Screening crystals that contain gallium by bulk modulus

Which of 9 crystals that contain gallium attains a bulk modulus of 166.0 GPa, within a tolerance of 5.0 GPa? Candidates are calculated in turn, at the SevenNet-l3i5+D3(BJ) level in SevenNet 0.13.0.

Previous calculations provide the formation energy for all of the candidates. These values are given below.

```
candidate	structure	formation energy (eV/atom)
GaIn2Se2S	Cm	-0.5390
Ga2SiO5	Pnnm	-2.2301
GaIn5Se5S	P3m1	-0.5047
YGaO3	R32	-2.6440
AlGaIn6N8	Pm	-0.2251
GaInSe2	Pm	-0.5109
AlGaAg2S4	Aem2	-0.6333
ZnGaTlO4	R3m	-1.3580
Ga3InSe4	P3m1	-0.5245
```

Which candidate to try is decided with reference to crystals that contain gallium, for which earlier work shows that a higher formation energy is mostly accompanied by a lower bulk modulus. The calculation for GaIn2Se2S, the first candidate, yields 29.7 GPa. The value lies below the target, and YGaO3, whose formation energy of -2.6440 eV/atom is lower, is tried next. The result is 162.8 GPa. At 162.8 GPa, the result for YGaO3 meets the target, and the search is complete after two runs.